Exercise: finding a wanted band gap among crystals of space group P3_221

There are 10 candidates, all of them crystals of space group P3_221. We want one with a band gap of 6.1 eV, accurate to 0.1 eV. The calculations use PBEsol, run in GPAW 26.7.0. The table below gives the known mean atomic mass of every candidate.

```json
[
  {"candidate": "AlAsO4", "mean atomic mass (u)": 27.65},
  {"candidate": "Te", "mean atomic mass (u)": 127.60},
  {"candidate": "HgS", "mean atomic mass (u)": 116.33},
  {"candidate": "HgTe", "mean atomic mass (u)": 164.09},
  {"candidate": "AlSbO4", "mean atomic mass (u)": 35.46},
  {"candidate": "Se", "mean atomic mass (u)": 78.97},
  {"candidate": "CO2", "mean atomic mass (u)": 14.67},
  {"candidate": "SiS2", "mean atomic mass (u)": 30.74},
  {"candidate": "SiSe2", "mean atomic mass (u)": 62.01},
  {"candidate": "AlBiO4", "mean atomic mass (u)": 49.99}
]
```

For crystals of space group P3_221, earlier results link the mean atomic mass to the band gap. A higher mean atomic mass mostly comes with a smaller band gap. The search follows this trend. The search begins with HgTe, which gives 0.3 eV. That value is too low. A lower mean atomic mass should help, so we try AlAsO4 (27.65 u). The result is 4.0 eV. The last result lies below the target. We pick CO2, since its mean atomic mass of 14.67 u is lower. Its result is 6.1 eV. This is within the tolerance. So this crystal is the one we were looking for.